# Search among crystals that contain indium for a given volume per atom

Among 12 crystals that contain indium, we search for one with a volume per atom of 11.5 Å³, within 0.6 Å³. Candidates are calculated one at a time with PBE in CP2K 2026.2. The table lists the known mean atomic mass of every candidate.

\begin{tabular}{lrr}
\hline
candidate & structure & mean atomic mass (u) \\
\hline
Ti4AlInC2 & P-6m2 & 44.66 \\
AlGaIn4As5P & Cm & 80.13 \\
TiInN2 & P4/mmm & 47.68 \\
KInBr2 & P-3m1 & 78.43 \\
ZnIn2Se4 & I-4 & 87.27 \\
LaScIn2O6 & P-6m2 & 50.95 \\
LaIn2N3 & P-3m1 & 68.43 \\
Ba3In2O6 & I4/mmm & 67.06 \\
Al3In2 & P-1 & 62.12 \\
Ga3In2As2P3 & Cm & 68.16 \\
La2InNi2 & P4/mbm & 102.01 \\
ScInCu2O4 & P2/m & 43.86 \\
\hline
\end{tabular}

For crystals that contain indium, earlier results show mean atomic masses and volumes per atom rising together in most cases, and the choice of candidates follows this.

We start with ZnIn2Se4, which gives 28.5 Å³.

This is too high, so a crystal with a lower mean atomic mass is next: TiInN2, at 47.68 u. It gives 11.6 Å³.

With the target of 11.5 Å³ met within tolerance, this crystal ends the search. In total, two runs were made.